We search for the pressure that brings the lattice parameter c of GeSb2Te2S2 (Cm) to 11.8764 Å within 0.0100 Å, using PET-OMat-S in UPET. We can run calculations only at 0, 0.5, 1 and 1.5 GPa.

We start at 0 GPa and obtain 11.9720 Å. The current result is too high, and pressure usually shortens the lattice parameters. The search therefore tries 1 GPa next and obtains 11.7796 Å.

The linear estimate from the last two runs puts the target near 0.50 GPa. We run the closest setting, 0.5 GPa, and get 11.8747 Å. This is close enough to 11.8764 Å to meet the tolerance, so no further runs follow.